Goal: a band gap of 3.218 eV for ZrHf2SnO8 (P1), within 0.008 eV, by choice of strain along [001] under uniaxial stress. The runs are done with vdW-DF-C09 in SIESTA 5.4.2. The calculations can be set up for the following settings and no others: 0, +0.8, +1.6 and +2.4 %.

The first run, at 0 %, gives 3.142 eV.

The first result, taken at an end of the range, was too low. This leaves only one direction open. Running with +1.6 % gives 3.282 eV.

Fitting a straight line to the last two results puts the target near +0.87 %. The run at +0.8 %, the nearest setting, gives 3.215 eV.

The deviation from the target of 3.218 eV is within the tolerance, so no further runs are needed.